At what strain along [0001] under uniaxial stress does the density of ScAl2In3N6 (P3m1) come to 5.34 g/cm³, within 0.01 g/cm³? To find out, we ran PET-OMAD-S calculations in UPET at several settings. Runs are only possible at the following settings: 0, +1.5, +3 and +4.5 %.

The first run, at 0 %, gives 5.38 g/cm³. Our current value is too high. Physics points the way here: stretching a crystal usually lowers its density. Following that, we moved to +3 % and obtained 5.31 g/cm³.

From a straight line through the previous two points, the target should lie at roughly +1.7 %. Running at the nearest setting, +1.5 %, gives 5.34 g/cm³. The result is within the tolerance, which completes the search after three runs.

Taken together, the calculations above make up the following sequence of runs.

```
strain (%)  density (g/cm³)
0                      5.38
3                      5.31
1.5                    5.34
```